# Selecting from films that contain phosphorus by ionisation energy

This search aims to identify, among 13 films that contain phosphorus, one whose ionisation energy equals 5.377 eV within 0.030 eV. The ionisation energy of each candidate is computed individually with PBE in GPAW 26.7.0. The geometries were not optimized with the present method. They had been relaxed with PBEsol in advance.

The band gap of each candidate is known from earlier calculations and is listed below.

| candidate | crystal structure | film | band gap (eV) |
|---|---|---|---|
| Al2InAsP2(100) | Imm2 | 8.0 Å | 1.328 |
| Ga2InAs2P(100) | I-4m2 | 8.1 Å | 0.900 |
| Zn2PI(11-20) | R3m | 4.0 Å | 2.669 |
| AlB3As2P2(010) | Cm | 8.5 Å | 0.404 |
| Ga3Sb2P(10-10) | – | 11 Å, P at the surface | 0.415 |
| Al2AsP(010) | Pmc2_1 | 13.6 Å | 1.345 |
| AlInAsP(010) | Pm | 18.4 Å | 0.992 |
| Ga2InP3(100) | Imm2 | 7.9 Å | 1.291 |
| InBP2(11-20) | R3m | 5.4 Å | 0.218 |
| AlGaInP3(010) | Cm | 3.9 Å | 1.976 |
| AsP(11-20) | R3m | 5.4 Å | 0.308 |
| Al2SbP(11-20) | R3m | 10.3 Å | 0.405 |
| AlGa5P6(010) | Cm | 5.8 Å | 0.395 |

The choice of the next candidate is guided by earlier results for films that contain phosphorus, in which a larger band gap is mostly accompanied by a higher ionisation energy.

The search starts with InBP2(11-20), for which the calculation gives 4.143 eV. This is below the target, so a crystal with a larger band gap is taken next. The choice is Zn2PI(11-20), whose band gap is 2.669 eV, and it gives 5.851 eV. On a linear estimate from the last two results, the target corresponds to a band gap of about 1.989 eV. The nearest remaining candidate is AlGaInP3(010), with 1.976 eV. It gives 5.665 eV. From the last two results, a straight line gives a band gap of about 0.903 eV as the estimate for the target. The candidate closest to it among those remaining is Ga2InAs2P(100) (0.900 eV), for which the calculation gives 4.892 eV. Joining the last two results by a straight line places the target near a band gap of 1.575 eV. Among the candidates left, Al2AsP(010) (1.345 eV) is the closest, and its calculation yields 5.335 eV. After five runs, the search ends without a crystal at the target of 5.377 eV. The results obtained and the search rule place the expected band gap between 1.345 eV and 1.976 eV, but no candidate that remains untested lies in that range. The nearest value was recorded for Al2AsP(010), at 5.335 eV.